Question: which of 9 crystals that contain iodine reaches an entropy at 298 K of 45.66 J/(K·mol of atoms), to within 0.70 J/(K·mol of atoms)? Candidates are run one after another with PET-OMAD-S in UPET. Earlier calculations have already provided the volume per atom for all candidates. They are:

| candidate | volume per atom (Å³) |
|---|---|
| Na4IBr3 (Pm-3m) | 28.0 |
| Ba2PI (R-3m) | 39.0 |
| Rb4I3Br (Pm-3m) | 46.6 |
| LiI (wurtzite) | 31.8 |
| Cu2IBr (P-4m2) | 24.1 |
| CsI (CsCl type) | 45.6 |
| LiI (rock salt) | 25.7 |
| Rb4ICl3 (Pm-3m) | 39.2 |
| BaHI (P4/nmm) | 27.6 |

For crystals that contain iodine, earlier results point to a rule: a larger volume per atom usually means a higher entropy at 298 K. That guides the choice of candidates. The first candidate is LiI (rock salt), with an entropy at 298 K of 41.91 J/(K·mol of atoms). Since that is too low, we pick Na4IBr3, whose volume per atom is larger at 28.0 Å³. Its result is 45.70 J/(K·mol of atoms). That matches the target of 45.66 J/(K·mol of atoms), so the search ends here.